We want to find which of 12 crystals of space group Fm-3m that contain chlorine has a maximum zone-centre phonon frequency without LO shift of 354 cm⁻¹, within 3 cm⁻¹. We calculate the maximum zone-centre phonon frequency without LO shift for one candidate at a time with PBEsol in VASP 6.6.1. From earlier calculations, I already know the volume per atom of every candidate:

| candidate | volume per atom (Å³) |
|---|---|
| Li2PtCl6 | 22.952 |
| Cs2NaYCl6 | 30.255 |
| NaTlCl3 | 32.505 |
| Rb2WCl6 | 26.485 |
| Tl2AgBiCl6 | 29.226 |
| K2LaAgCl6 | 30.986 |
| Cs2YAgCl6 | 29.520 |
| Tl2WCl6 | 25.134 |
| K2TeCl6 | 28.443 |
| Cs2KYCl6 | 34.052 |
| Cs2LiYCl6 | 27.769 |
| Cs2VPbCl6 | 29.064 |

To choose the next candidate, I rely on earlier results for crystals of space group Fm-3m that contain chlorine: those with a larger volume per atom mostly have a lower maximum zone-centre phonon frequency without LO shift.

For the first candidate, K2LaAgCl6, we obtain 299 cm⁻¹. The value falls short of the target. We therefore try Rb2WCl6, which has a smaller volume per atom of 26.485 Å³, and obtain 349 cm⁻¹. From a linear estimate based on the last two results, we expect the target near a volume per atom of 26.035 Å³. The nearest remaining candidate is Tl2WCl6, at 25.134 Å³, which yields 353 cm⁻¹. The search stops here, after three runs, because this crystal meets the target closely enough.